For In2Ge2O7 (C2/m), the pressure required to bring the density to 6.04 g/cm³, within 0.03 g/cm³, was established by a series of PET-OMAD-S calculations with UPET. Runs can be performed only at the settings 0, 5, 10 and 15 GPa, and no intermediate values are accessible.

The first calculation, performed at 0 GPa, yielded 5.65 g/cm³.

The value obtained so far was too low. Since pressure raises the density, the search moved to 10 GPa, which gave 6.06 g/cm³.

With this value, the target is reproduced within the tolerance, and the search was terminated.

Interpolation between the runs places a value of exactly 6.04 g/cm³ at about 9.51 GPa.